The question is which share of Be replaced by Al brings the density of BeRh (CsCl type) to 8.342 g/cm³, with a tolerance of 0.030 g/cm³. It is answered with PET-OMAD-S calculations in UPET. Only the following settings can be computed: 0, 33.3, 66.7 and 100 %.

A first run at 100 % yields 8.235 g/cm³.

Starting from an extreme setting gave a value that is too low. That leaves settings on one side only, and the next run, with 66.7 %, gives 8.362 g/cm³.

This run is within the tolerance. No further settings are tried.

Interpolated between the runs, the setting for exactly 8.342 g/cm³ is about 71.9 %.